A search was made for the pressure that brought the density of Co7W6 (R-3m) to 15.74 g/cm³, within 0.02 g/cm³, using calculations with PBEsol in the unnamed code. The calculations were restricted to 0, 0.3, 0.7, 1.5, 3 and 5 GPa, and no other settings were available.

The initial setting was 5 GPa, for which 15.86 g/cm³ was obtained. The current value was too high, and because pressure raises the density, the search turned to the side this implied. At 1.5 GPa the result was 15.69 g/cm³. The last two results, joined by a straight line, pointed to roughly 2.53 GPa. Since 3 GPa was the nearest available setting, the run was made there, giving 15.77 g/cm³. The target of 15.74 g/cm³ lay between the results for the neighbouring settings 1.5 GPa and 3 GPa, but neither came within the tolerance. The closer of the two was 3 GPa, with 15.77 g/cm³. A straight-line interpolation between the two results placed the target at about 2.44 GPa.